# Target minimum direct gap for C (diamond): a scan over shear strain between [001] and [110]

This search looks for the shear strain between [001] and [110] that brings the minimum direct gap of C (diamond) to 5.0 eV. A deviation of up to 0.1 eV is accepted. All runs use PBEsol in Elk. Structural relaxation was done separately, using r2SCAN. The set of possible settings was limited to 0, +1.12, +2.25 and +3.38 %.

At 0 %, the calculation yields 5.6 eV. Since the first setting lies at one end of the range, a result that is too high leaves only one side open. The search moves to +2.25 %. This run gives 5.2 eV. By a linear estimate, the target lies at roughly +3.4 %. The run is made at +3.38 %, the nearest available setting. It returns 5.0 eV. The result falls within the tolerance. In total, the search took three runs.

The runs described above are summarised here in the order in which they were performed.

<table>
<tr><th>strain (%)</th><th>minimum direct gap (eV)</th></tr>
<tr><td>0</td><td>5.6</td></tr>
<tr><td>2.25</td><td>5.2</td></tr>
<tr><td>3.38</td><td>5.0</td></tr>
</table>